### Finding the biaxial strain in the (0001) plane that gives PtSe2 (CdI2 type) a wanted maximum zone-centre phonon frequency without LO shift

The task is to find the biaxial strain in the (0001) plane at which the maximum zone-centre phonon frequency without LO shift of PtSe2 (CdI2 type) reaches 213.8 cm⁻¹, within 0.4 cm⁻¹. We answer it with PBE+D3(BJ) calculations in VASP 6.6.1. Calculations are available only at 0, +1, +2 and +3 %, so the answer has to be chosen from among these settings.

Starting at +2 %, the result is 211.0 cm⁻¹. The result falls short of the target, and one run cannot tell us which way to go. A second run at 0 % gives 216.5 cm⁻¹. The linear estimate from the last two runs is about +1.0 %, so the next run is at the nearest available setting, +1 %. It gives 214.0 cm⁻¹. At +1 % we obtain 214.0 cm⁻¹, close enough to 213.8 cm⁻¹, so the search is complete after three runs.

Each run mentioned above appears once in the table that follows, in the order it was done.

| strain (%) | max. phonon at Γ, no LO shift (cm⁻¹) |
|---|---|
| 2 | 211.0 |
| 0 | 216.5 |
| 1 | 214.0 |